Strain along [0001] under uniaxial stress required for a target volume per atom in MgZnO2 (P3m1)

This search finds the strain along [0001] under uniaxial stress for which MgZnO2 (P3m1) reaches a volume per atom of 11.61 Å³, with a tolerance of 0.01 Å³. Runs use PET-OMAD-S+D3(BJ) in UPET 0.3.1. Permitted settings for the runs are 0, +1.2, +2.4 and +3.6 %. Intermediate values are not available.

Run 1 is at +1.2 %: 11.66 Å³. The current value is too high, and stretching a crystal usually gives it more volume. The search therefore moves to 0 %. The result there is 11.62 Å³. The target is met within the tolerance, which ends the search.